Using Quantum ESPRESSO with LDA, I went through 9 crystals of space group P3m1 one at a time to find one with a minimum direct gap of 0.98 eV, within 0.07 eV. These runs start from structures that PBEsol had already relaxed.

Each candidate's mean atomic mass is already available. The list:

```
candidate   mean atomic mass (u)
GeC5                       22.11
AgSbSe2                    96.89
MgZn6HgS8                  54.60
MgCdS2                     50.21
ScGaN2                     35.67
AlGaInN3                   42.26
Sc2AlGa3N6                 34.18
ZnCdSe2                    83.93
AlGaInP3                   50.74
```

Among crystals of space group P3m1, a higher mean atomic mass has mostly gone with a smaller minimum direct gap in earlier results, so the search uses that as a guide.

1. MgCdS2 goes first and comes out at 1.74 eV.
2. The result is above the target, so the next candidate should have a higher mean atomic mass. ZnCdSe2 has 83.93 u and comes out at 0.48 eV.
3. The result is below the target, so the next candidate should have a lower mean atomic mass. MgZn6HgS8 has 54.60 u and comes out at 0.96 eV.

This crystal fits the target of 0.98 eV. The search ends here.